Finding the biaxial strain in the (0001) plane that gives ZnO (wurtzite) a chosen in-plane stress

This section looks for the biaxial strain in the (0001) plane at which the in-plane stress of ZnO (wurtzite) comes to 1.4 GPa (to within 0.3 GPa). The calculations use rigid-ion Morse in LAMMPS. Runs are possible at -1.5, -0.75, +0.75 and +1.5 % and at no other settings.

A first calculation at −1.5 % yields −3.1 GPa. As things stand the result is too low. We know that more stretching needs more tensile stress, and this points towards −0.75 %. That setting gives −1.5 GPa. Drawing a straight line through the last two results, we expect the target at about +0.61 %. The nearest setting we can use is +0.75 %. It gives 1.3 GPa. Since this is close enough to 1.4 GPa, the search ends at this point.